Which of 16 crystals that contain antimony has a mean nearest-neighbour distance of 2.7476 Å, within 0.0400 Å? The mean nearest-neighbour distance is calculated for one candidate at a time, with LDA in VASP 6.6.1.

Already available for all candidates: the mean atomic mass.

| candidate | mean atomic mass (u) |
|---|---|
| Ga2InSb2As (I-4m2) | 95.5 |
| Cs2MgSbI (Cc) | 107.8 |
| Li3Hg2SbO6 (C2/m) | 53.3 |
| Sb2Te (P-3m1) | 123.7 |
| B6Sb5N (P3m1) | 57.3 |
| NiSnSb2 (R3m) | 105.2 |
| MnAuSb (P4/nmm) | 124.6 |
| InGeSbTe4 (I-4m2) | 117.1 |
| Ga4Sb2AsN (R3m) | 76.4 |
| BaNbAg2Sb4 (P4mm) | 116.6 |
| Al3SbP2 (P3m1) | 44.1 |
| GaBSb2 (R3m) | 81.0 |
| AlIn3Sb3As (R3m) | 101.5 |
| Ga5InSbN5 (P3m1) | 54.6 |
| Cd2SbBr (P3m1) | 106.6 |
| Ba3NaSbO6 (R-3c) | 59.3 |

Among crystals that contain antimony, a higher mean atomic mass mostly goes with a larger mean nearest-neighbour distance. This is known from earlier results. The search uses it to pick candidates. First: Ga4Sb2AsN. Result: 2.3071 Å. That is too low. Next comes a crystal with a higher mean atomic mass: Cs2MgSbI, at 107.8 u. It gives 3.1780 Å. The two latest results on a straight line point to a mean atomic mass near 92.3 u. Of the remaining crystals, Ga2InSb2As is closest, with 95.5 u. It gives 2.5838 Å. By a straight line through the last two points, the target lies at a mean atomic mass of about 98.9 u. The next pick is AlIn3Sb3As (101.5 u), which gives 2.6189 Å. The value is too low, so the search moves to a higher mean atomic mass. Cd2SbBr has 106.6 u, and its result is 2.7420 Å. This is the crystal the search was for. The search ends.